## Finding a crystal with a given minimum direct gap among crystals that contain sulfur

We now ask which of 15 crystals that contain sulfur has a minimum direct gap of 0.634 eV, within 0.060 eV, calculating the minimum direct gap for one candidate at a time with PBE+D4 in VASP 6.6.1. The crystal structures used here had been relaxed beforehand with PBE.

We already know the mean atomic mass of all the candidates, and it is given in the following table.

| candidate | mean atomic mass (u) |
|---|---|
| GaTlTeS (Pm) | 108.44 |
| MgCdSeS (P3m1) | 61.94 |
| Mg5TeSe3S (Imm2) | 51.81 |
| Zn3TeSeS (P3m1) | 72.46 |
| MgZn2Cd3S6 (P3m1) | 57.05 |
| Zn3Se2S (P3m1) | 64.36 |
| GaInTeS (Pm) | 86.05 |
| Zn2CdSeS2 (Imm2) | 64.38 |
| Na3AsS4 (P-42_1c) | 34.02 |
| Zn2CdHgS4 (P3m1) | 71.50 |
| Cd8Te6SeS (Pmm2) | 110.99 |
| CdS (wurtzite) | 72.23 |
| CdS (zinc blende) | 72.23 |
| LiAlS2 (R3m) | 24.51 |
| ZnS (P6_3mc) | 48.72 |

Earlier results for crystals that contain sulfur show that those with a higher mean atomic mass mostly have a smaller minimum direct gap, and this guides our choice among the candidates. We start with GaTlTeS, whose minimum direct gap comes out as 0.429 eV. To raise the result, a candidate with a lower mean atomic mass is selected: Zn3TeSeS (72.46 u), giving 0.331 eV. Contrary to the rule of thumb, Zn3TeSeS took us further from the target, which shows that the mean atomic mass does not decide everything. The search goes on. As the last result is too low, we pick MgZn2Cd3S6, whose mean atomic mass of 57.05 u is lower, and find 1.371 eV. A linear estimate from the last two results places the target near a mean atomic mass of 67.97 u. Among those left, Zn2CdHgS4 comes closest with 71.50 u, and the calculation gives 0.652 eV. Since this is within the tolerance of the target, this crystal is the one we were looking for.